Finding a suitable formation energy among crystals of space group R3

The question was which of 11 crystals of space group R3 would reach a formation energy of −2.2003 eV/atom, to within 0.1000 eV/atom. To answer it, the formation energy was calculated for one candidate after another with PBEsol, using Quantum ESPRESSO 7.5. Before the search, the volume per atom of each candidate was collected from earlier calculations:

```
candidate      volume per atom (Å³)
Ba3Al3SiGe2H3                 20.60
Li2IrReO6                      9.79
Sc2AlBiO6                     11.78
Li2TiMoO6                      9.95
Li2ZrMoO6                     10.62
Pt4Bi5P3                      21.34
Os4GeSn3                      16.57
Li2HfMoO6                     11.06
Sc3GaO6                       11.05
Ti3VO6                        10.06
NaNb2AgO6                     11.99
```

Earlier results for crystals of space group R3 showed that those with a larger volume per atom mostly had a higher formation energy, and this was used to guide the choice of candidates.

The search began with Ti3VO6. Its formation energy came out as −2.8754 eV/atom.

This was too low, so a crystal with a larger volume per atom was chosen next: NaNb2AgO6, whose volume per atom was 11.99 Å³. It gave −2.2378 eV/atom.

This identified the crystal that had been sought, so no more candidates were checked.